To identify which of 10 crystals of space group Pmmm has a density of 4.27 g/cm³ within 0.20 g/cm³, we compute the density of individual candidates sequentially with PBE in VASP.

The mean atomic mass of each candidate, already known, is listed below.

| candidate | mean atomic mass (u) |
|---|---|
| Cd | 112 |
| CaAs2 | 63 |
| BaGaSiCl | 68 |
| I | 127 |
| Ta4O | 148 |
| Na4HF3 | 19 |
| LiGeN | 31 |
| Al2Tl | 86 |
| CdSe | 96 |
| K3HF4 | 24 |

Within crystals of space group Pmmm, a higher mean atomic mass has mostly been found together with a higher density in previous results, and this observation informs which candidate is examined next.

The search starts with Na4HF3, which gives 2.35 g/cm³.

With the result too low, LiGeN is selected for its higher mean atomic mass (31 u). Its calculated value is 3.02 g/cm³.

A linear estimate places the target at a mean atomic mass of about 53 u. Among the candidates still available, CaAs2 (63 u) lies nearest and returns 4.16 g/cm³.

With this result, the desired crystal has been found after three runs in total.